The candidates are 11 crystals that contain scandium. The goal is a minimum direct gap of 0.79 eV, within 0.10 eV. We calculate the minimum direct gap of one candidate after another, with PBE in CP2K 2026.2. All structures had been relaxed with PBE+D3(BJ) first. That is a different method from the one used here. The mean atomic mass of each candidate is already known:

| candidate | structure | mean atomic mass (u) |
|---|---|---|
| ScAlO3 | P3m1 | 24.0 |
| ScAuI4 | C2/m | 124.9 |
| ScSb3Te4Se2 | Pm | 107.9 |
| ScSbTeSe2 | R3m | 90.5 |
| ScNbCl8 | P2 | 42.1 |
| ScTaCl8 | P2 | 51.0 |
| YScCl6 | R3 | 43.3 |
| ScAuO2 | P3m1 | 68.5 |
| ScAuBr4 | C2/m | 93.6 |
| ScVAs2Cl2 | Pm | 52.8 |
| ScVCl8 | P2 | 37.9 |

We choose by mean atomic mass. For crystals that contain scandium, a higher mean atomic mass has mostly gone with a smaller minimum direct gap.

The calculation for YScCl6 comes first. It gives a minimum direct gap of 4.03 eV. This is too high, so we need a higher mean atomic mass. ScAuI4 has 124.9 u. Its result is 0.31 eV. A linear estimate from the last two results gives a mean atomic mass of about 114.4 u. The closest remaining candidate is ScSb3Te4Se2 (107.9 u). Its result is 0.57 eV. Linear estimate for the mean atomic mass: about 93.5 u. Nearest remaining candidate: ScAuBr4, with 93.6 u. Result: 0.72 eV. The result meets 0.79 eV. This is the crystal we sought, found after four runs.